The question addressed here is at which biaxial strain in the (0001) plane the in-plane stress of W3MoSe6S2 (P3m1) reaches −1.48 GPa, within 0.30 GPa. It is answered by GFN1-xTB calculations in tblite 0.8.0. Only the settings -1.6, -0.8, +0.8 and +1.6 % are accessible to the calculations.

At −1.6 %, the first calculation yields −3.35 GPa. The current value is too low. It is known that more stretching needs more tensile stress. The search therefore moves to −0.8 %, which yields −1.62 GPa. The result is within the tolerance, so the search is complete after two runs.